### Finding the biaxial strain in the (0001) plane for a target density in Nb2V2WC5 (R-3m)

The task is to find the biaxial strain in the (0001) plane that gives Nb2V2WC5 (R-3m) a density of 8.66 g/cm³. The result may differ from the target by 0.02 g/cm³. Each run uses PBEsol in VASP. The available settings are limited to -2, -1, 0, +1 and +2 %.

The search starts at 0 %. The result is 8.85 g/cm³. The last value was too high. It is known that stretching a crystal usually lowers its density. We therefore try +2 %. With this setting the result is 8.65 g/cm³. This value is close enough to 8.66 g/cm³. The search ends after two runs.